Using PBEsol in GPAW, I calculated the formation energy for one candidate at a time, to find which of 12 crystals of space group Pmmm reaches -2.150 eV/atom within 0.080 eV/atom.

For all candidates the mean atomic mass was already available, as follows:

| candidate | mean atomic mass (u) |
|---|---|
| PdPt3 | 173 |
| InFe3Ir4 | 131 |
| ZrGe3O8 | 36 |
| Cu3Pd | 74 |
| Ta2Ni5Pd5 | 99 |
| Ca3La3Sn2 | 97 |
| ZrHfV2Si4 | 60 |
| Ti2V2PdSi3 | 49 |
| TiAlCoNi | 48 |
| TiAl4CoNi2 | 42 |
| AlCoNiIr | 84 |
| HfGeSn2O8 | 51 |

Among crystals of space group Pmmm, a higher mean atomic mass has mostly gone together with a higher formation energy in earlier results, and this guided the search. I began with ZrHfV2Si4, whose formation energy came out as -0.409 eV/atom. The result being too high, the next candidate was ZrGe3O8, which has a lower mean atomic mass (36 u). It gave -2.108 eV/atom. This crystal is therefore the one sought, found after two runs.